**Minimum direct gap across crystals that contain lead: search for a target value**

Which of 15 crystals that contain lead has a minimum direct gap of 2.92 eV, within 0.10 eV? The minimum direct gap is calculated with PBEsol in Quantum ESPRESSO 7.5, one candidate at a time. The table below lists the mean atomic mass of each candidate, which is already known.

| candidate | mean atomic mass (u) |
|---|---|
| LaAlPbO4 (I4mm) | 62.44 |
| Cd3PbSe4 (R3m) | 107.54 |
| Pb3SeS2 (I4/mmm) | 127.45 |
| Pb4Te2SeS (C2/m) | 149.38 |
| CaZrSnPbO6 (F-43m) | 55.32 |
| Pb5Se4S (I4/mmm) | 138.39 |
| BaZrPb2O7 (Imma) | 68.63 |
| CaZr2PbO6 (P4mm) | 52.57 |
| Pb3SeS2 (Immm) | 127.45 |
| Ba2PbO4 (Pbam) | 77.98 |
| Mg3PbSe4 (P-43m) | 74.50 |
| Li4Ti2SiPbO10 (P-4m2) | 28.82 |
| CdPb3Se4 (R-3m) | 131.24 |
| BaZrHfPbO6 (I-4) | 71.02 |
| MgPbSeS (P-6m2) | 85.63 |

The choice is guided by earlier results for crystals that contain lead: where the mean atomic mass is higher, the minimum direct gap is mostly smaller.

First up: CaZr2PbO6, with a minimum direct gap of 3.41 eV. With the value too high, BaZrPb2O7 is tried next for its higher mean atomic mass of 68.63 u. Result: 0.56 eV. Drawing a straight line through the last two points suggests a mean atomic mass of roughly 55.33 u, so CaZrSnPbO6 (55.32 u) is next. It gives 3.26 eV. From the last two results, a straight line points to a mean atomic mass near 57.00 u. Running LaAlPbO4, at 62.44 u, gives 2.35 eV. No untried candidate has a mean atomic mass between 55.32 u and 62.44 u, which is where the results so far and the search rule place the wanted crystal. The search therefore stops here. Of all results, the one for CaZrSnPbO6 came closest, with 3.26 eV.